The question taken up next concerns TaNbP2 (C2): which share of P replaced by N gives it a lattice parameter b of 10.876 Å, to within 0.060 Å? It is settled by calculations with PBEsol in VASP 6.6.1. Calculations are available at 0, 33.3, 66.7, 83.3 and 100 % and at no other settings.

The search opens with a run at 33.3 %, which gives 11.060 Å.

With only one value, and that one above the target, the direction of the next step is not yet known. A run at 0 % is therefore added, giving 11.277 Å.

The linear estimate from the last two runs is about 62 %, and the nearest available setting, 66.7 %, yields 10.736 Å.

Between 33.3 % and 66.7 %, two adjacent settings, the target of 10.876 Å is passed, but both results miss it by more than the tolerance. Of these, 66.7 % comes nearest, at 10.736 Å. Linear interpolation places the target at about 52 %.